Which of the crystals of space group C2/m meets a target transverse speed of sound?

The aim is to identify, from 10 crystals of space group C2/m, a crystal whose transverse speed of sound equals 3.08 km/s with a tolerance of 0.08 km/s. Candidates are calculated one after another with PET-OMat-S in UPET 0.3.1. Previously computed values of the mean nearest-neighbour distance are collected for all candidates in the following table.

| candidate | mean nearest-neighbour distance (Å) |
|---|---|
| WMo7N8 | 2.17 |
| NaNiO2 | 2.03 |
| ZrNb4N5 | 2.20 |
| NiCu4 | 2.52 |
| ZrWSn2Se4S4 | 2.55 |
| Co2Ni4Pt3 | 2.54 |
| MnFeCo2 | 2.45 |
| TiV2Cr2N5 | 2.01 |
| Ni2Cu3 | 2.50 |
| Y3Al4N7 | 2.07 |

The choice of candidates is guided by the observation, from earlier results for crystals of space group C2/m, that a larger mean nearest-neighbour distance tends to coincide with a lower transverse speed of sound.

TiV2Cr2N5 is calculated first and gives 4.30 km/s. The result is above the target, so ZrNb4N5, with a larger mean nearest-neighbour distance of 2.20 Å, is calculated next and gives 3.68 km/s. As this exceeds the target, a crystal with a larger mean nearest-neighbour distance is chosen next: MnFeCo2, with 2.45 Å, which gives 3.13 km/s. This crystal therefore meets the criterion of 3.08 km/s, and the search concludes after three runs.